Search for the strain along [100] under uniaxial stress that brings the basal-plane lattice thermal conductivity at 300 K of B3PN2 (I-4m2) to 151.1 W/(m K), within 6.0 W/(m K), using PBEsol calculations in Quantum ESPRESSO. We are restricted to 0, +1.5, +3 and +4.5 %. Any other setting cannot be run.

Starting at 0 % gives 216.8 W/(m K). An end setting was used first and its value is too high. Only one side is left to search, and +1.5 % comes next, with 195.4 W/(m K). A straight line through the last two runs reaches the target at about +4.6 %. Nearest available setting is +4.5 %, which gives 137.3 W/(m K). The target lies between the results at +1.5 % and +4.5 %, so next run at +3 %, between the two: 165.2 W/(m K). Between +3 % and +4.5 % there is no further setting, and the target of 151.1 W/(m K) sits between them. Neither result is within tolerance. Nearest: +4.5 %, giving 137.3 W/(m K). Interpolating linearly gives about +3.8 %.